## Setting the mean nearest-neighbour distance of PbS (rock salt) by variation of share of Pb replaced by Zn

The question is at which share of Pb replaced by Zn the mean nearest-neighbour distance of PbS (rock salt) reaches 2.5505 Å, within 0.0200 Å. Calculations with SevenNet-l3i5 in SevenNet are used to answer it. Only the settings 0, 25, 50, 75 and 100 % were available for the calculations.

The first run, at 0 %, gave 3.0044 Å. Because the first run was made at the extreme setting and its result was too high, the search can proceed in one direction only. The run at 25 % followed and gave 2.9219 Å. Since the last step did not go far enough, 50 % was tried next. The result was 2.8165 Å. The target was approached but not reached. The next run was therefore made further along, at 75 %, and it gave 2.6951 Å. The result moved towards the target without reaching it. A run further on, at 100 %, gave 2.5589 Å. The result agrees with the target of 2.5505 Å within the tolerance, so no further runs are needed. The search took five runs.